This search goes through 8 crystals of space group Pm that contain nitrogen for an effective electron mass of 0.276 mₑ, within 0.006 mₑ. LAK calculations in VASP 6.6.1 treat one candidate at a time. Earlier calculations give the band gap of each candidate:

| candidate | band gap (eV) |
|---|---|
| ScZnAlSnN4 | 1.427 |
| AlGa2BN4 | 3.667 |
| ZnGa2SnN4 | 0.823 |
| ScGa2BN4 | 2.812 |
| AlIn3N4 | 0.954 |
| GaIn2BN4 | 1.158 |
| Sc2ZnSnN4 | 1.397 |
| Ga2InBN4 | 1.867 |

For crystals of space group Pm that contain nitrogen, earlier results link a larger band gap to a larger effective electron mass in most cases, which helps pick the next candidate.

1. ScZnAlSnN4 comes first. Its effective electron mass is 0.225 mₑ.
2. Too low. Next comes Ga2InBN4, with a larger band gap of 1.867 eV. Result: 0.205 mₑ.
3. Ga2InBN4 breaks the rule of thumb by moving away from the target. The band gap is not the only factor. The search continues from here. Since the value is too low, ScGa2BN4 is tried next for its larger band gap of 2.812 eV. It gives 0.275 mₑ.

The result lies within the tolerance, so this is the crystal being sought.